The biaxial strain in the (0001) plane that gives GaN (wurtzite) a chosen minimum direct gap

The task is to find a biaxial strain in the (0001) plane for GaN (wurtzite). At that biaxial strain in the (0001) plane, the minimum direct gap should be 3.304 eV, within 0.006 eV. Calculations with HSE06@PBE in GPAW answer this. A separate method was used for the structures. They were relaxed with PBEsol first. The settings at which a calculation may be performed are restricted to -2.25, -1.5, -0.75 and 0 %.

A first calculation at -0.75 % gives 3.260 eV.

The value is below the target. The direction is not yet known. A second run at 0 % gives 3.208 eV.

A linear estimate from the last two runs points to about -1.38 %. The run at -1.5 % is the nearest possible. Its value is 3.302 eV.

This is within the tolerance. The search ends here.

All runs are collected in the table below. The order is the order of calculation.

| strain (%) | minimum direct gap (eV) |
|---|---|
| -0.75 | 3.260 |
| 0 | 3.208 |
| -1.5 | 3.302 |